Which of the crystals of space group P1 that contain phosphorus reaches a target formation energy

Which of 11 crystals of space group P1 that contain phosphorus has a formation energy of -0.356 eV/atom, within 0.010 eV/atom? The formation energy is calculated for one candidate at a time, with PET-MAD-S 1.6 in UPET 0.3.1. Earlier calculations give the volume per atom for every candidate, as shown in the table.

| candidate | volume per atom (Å³) |
|---|---|
| Al2In4SbAs3P2 | 26.49 |
| AlGa2InSb3P | 28.17 |
| In8SbAs4PN2 | 25.11 |
| Al5InSbAs3P2 | 23.95 |
| In10SbAs6P3 | 28.16 |
| Ga6AsP4N | 18.87 |
| Nb4AsP3 | 16.38 |
| ZnAl2P2I2 | 27.55 |
| Al4B2P5N | 15.46 |
| Al2GaIn3As4P2 | 24.60 |
| Ga4In4As3P5 | 23.84 |

Earlier results indicate that, for crystals of space group P1 that contain phosphorus, the formation energy is mostly higher where the volume per atom is larger. The choice of candidates follows this pattern.

The search begins with Al2GaIn3As4P2. Its formation energy is -0.471 eV/atom. The result lies below the target. The next candidate therefore has a larger volume per atom: Al2In4SbAs3P2, at 26.49 Å³, which gives -0.406 eV/atom. Next comes In10SbAs6P3, whose volume per atom of 28.16 Å³ is closest to the linear estimate of 27.94 Å³. Its result is -0.353 eV/atom. That matches the target of -0.356 eV/atom, so this is the crystal that was sought.